### Pressure as a means to set the mean nearest-neighbour distance of SnSbF (P-6m2)

The target is a mean nearest-neighbour distance of 2.7554 Å ± 0.0040 Å for SnSbF (P-6m2). The required pressure is found from PBE+D3(BJ) runs in VASP 6.6.1. The accessible settings are restricted to 0, 2, 4 and 8 GPa.

A first calculation at 0 GPa yields 2.7934 Å.

The current value is too high, and pressure usually brings the atoms closer together. The search therefore moves to 2 GPa, with 2.7679 Å.

Moving further in the same direction, to 4 GPa, yields 2.7460 Å.

Between the adjacent settings 2 GPa and 4 GPa, the result crosses the target of 2.7554 Å without either falling within tolerance. 4 GPa is closest, with 2.7460 Å. Linear interpolation gives about 3.1 GPa.

Below, each run is listed in the order in which it was made.

| pressure (GPa) | mean nearest-neighbour distance (Å) |
|---|---|
| 0 | 2.7934 |
| 2 | 2.7679 |
| 4 | 2.7460 |